ScGaInN3 (P3m1): control of the mean nearest-neighbour distance by variation of the biaxial strain in the (0001) plane

The question addressed here is which biaxial strain in the (0001) plane yields a mean nearest-neighbour distance of 2.223 Å for ScGaInN3 (P3m1), within 0.001 Å. It is answered by PET-MAD-S 1.6+D3(BJ) calculations in UPET. Runs are possible at 0, +0.75, +1.5 and +2.25 % only, and no other settings were considered.

A first run at 0 % gives 2.196 Å. It is known that stretching a crystal usually moves its atoms apart. With the value so far too low, +0.75 % was therefore calculated next, giving 2.205 Å. A linear estimate from the last two runs places the target at about +2.25 %. The calculation is therefore performed at +2.25 %, the closest available setting, and yields 2.223 Å. This is within the tolerance of the target, 2.223 Å, and the search was ended after three runs.